**Searching among crystals that contain bismuth for a crystal with a prescribed mean nearest-neighbour distance**

We search 9 crystals that contain bismuth for a crystal with a mean nearest-neighbour distance of 2.70 Å, accepting deviations up to 0.03 Å. Each candidate is calculated separately with MACE-MPA-0 in MACE 0.3.16.

For every candidate the mean atomic mass is known in advance, and it is given in the table below.

```
candidate,structure,mean atomic mass (u)
BaLaBi,I4/mmm,161.7
Ba2BiPO6,Fm-3m,61.1
Sr2Bi2O5,P2_1/c,74.8
Al2Ga3Bi2Sb3,R3m,104.6
SnPbBi2O6,R32,84.0
ScBiO3,R-3c,60.4
CrAgMoBiO8,I-4,49.4
GdBi2IO4,P4/mmm,95.8
AlBiO3,I4/mcm,56.8
```

Among crystals that contain bismuth, a higher mean atomic mass has in earlier results mostly gone together with a larger mean nearest-neighbour distance. The search uses this to decide which candidate to try.

The search starts with BaLaBi, whose mean nearest-neighbour distance is calculated to be 3.54 Å.

The result is above the target, so we continue with Al2Ga3Bi2Sb3, a candidate with a lower mean atomic mass (104.6 u), and obtain 2.70 Å.

That agrees with the target of 2.70 Å closely enough, so this is the crystal in question, and the search stops.